## Screening crystals of space group Imma for a given volume per atom

The aim is to find, among 10 crystals of space group Imma, a crystal whose volume per atom is 21.363 Å³ to within 0.900 Å³. The volume per atom was computed with r2SCAN in VASP, one candidate at a time.

The table below lists the mean atomic mass of each candidate, which is already known.

```
candidate  mean atomic mass (u)
Sr2BiSb2P                   110
ScFeCo                       53
Si2GeN4                      26
HfSnTe4                     135
HfSi2N4                      42
LiTaTeO6                     46
SiSn2                        89
YAlO3                        33
MoSnSe4                      88
InRuPb                      141
```

The choice is guided by earlier results for crystals of space group Imma: those with a higher mean atomic mass mostly also have a larger volume per atom.

1. For the first candidate, HfSnTe4, the calculation yields a volume per atom of 33.350 Å³.
2. The value lies above the target. A crystal with a lower mean atomic mass is therefore next: MoSnSe4, whose mean atomic mass is 88 u. It gives 25.778 Å³.
3. Fitting a straight line to the last two results gives a mean atomic mass of about 61 u for the target. The next candidate is ScFeCo (53 u), the nearest one remaining, which gives 14.232 Å³.

The search did not yield a suitable crystal for the target of 21.363 Å³. Based on the values obtained and the rule used to choose candidates, such a crystal should have a mean atomic mass between 53 u and 88 u. There is no untried candidate in this range. The nearest value was that of MoSnSe4, 25.778 Å³.